Which of the crystals of three elements has the wanted elastic constant C13

Out of 11 crystals of three elements, we want the one with an elastic constant C13 of 44.8 GPa, within 3.0 GPa. Calculations use PET-MAD-S 1.6 in UPET 0.3.1 and treat one candidate at a time.

Earlier calculations give the volume per atom of each candidate, as listed in the table below.

```json
[
  {"candidate": "TiWC", "structure": "R3m", "volume per atom (Å³)": 12.5},
  {"candidate": "Al4CuRh", "structure": "I422", "volume per atom (Å³)": 15.1},
  {"candidate": "BaYMg4", "structure": "P-6m2", "volume per atom (Å³)": 30.0},
  {"candidate": "Ru4GeSn3", "structure": "R3", "volume per atom (Å³)": 16.6},
  {"candidate": "Hf3TaC4", "structure": "P4/mmm", "volume per atom (Å³)": 12.1},
  {"candidate": "SrRuN2", "structure": "P4/nmm", "volume per atom (Å³)": 14.5},
  {"candidate": "Ca2SbF", "structure": "R-3m", "volume per atom (Å³)": 24.9},
  {"candidate": "Tl2CS", "structure": "R-3m", "volume per atom (Å³)": 19.3},
  {"candidate": "B2PN", "structure": "P3m1", "volume per atom (Å³)": 8.8},
  {"candidate": "Sr2ZnP2", "structure": "I4/mmm", "volume per atom (Å³)": 29.5},
  {"candidate": "Cs5ICl4", "structure": "P4/mmm", "volume per atom (Å³)": 44.1}
]
```

For crystals of three elements, earlier results suggest a simple rule: a larger volume per atom usually means a lower elastic constant C13. We let this rule steer the search.

The first candidate is Sr2ZnP2, and its elastic constant C13 comes out as 8.3 GPa. As the value falls short of the target, the next candidate is chosen with a smaller volume per atom. This is Tl2CS (19.3 Å³), which yields 56.7 GPa. From the last two results, a linear estimate gives a volume per atom of about 21.8 Å³. Among the crystals not yet calculated, Ca2SbF is closest with 24.9 Å³. Its result is 16.7 GPa. The search ends here without a match. From the results so far and the rule we used to guide the search, the crystal we want should have a volume per atom between 19.3 Å³ and 24.9 Å³, but none of the untried candidates falls in that range. The closest result was that of Tl2CS, at 56.7 GPa.